This section determines, by PBE calculations in VASP 6.6.1, the shear strain between [11-20] and [1-100] for which the mean nearest-neighbour distance of Ti2SnC (P6_3/mmc) is 2.3413 Å, within 0.0007 Å. Runs are restricted to the settings 0, +0.75, +1.5 and +2.25 %.

The first run, at +2.25 %, gives 2.3397 Å. The value from the first run was too low, and that run already used an extreme setting. So the search can only go one way. +0.75 % comes next and gives 2.3470 Å. The target lies between the results at +0.75 % and +2.25 %, so the next run is made at +1.5 %, between them. It gives 2.3433 Å. For +2.25 % the result was 2.3397 Å, the closest obtained to the target of 2.3413 Å. It nevertheless lies outside the tolerance, as does the result for the other neighbouring setting, and no setting between +1.5 % and +2.25 % is available. Linear interpolation between them gives about +1.92 %.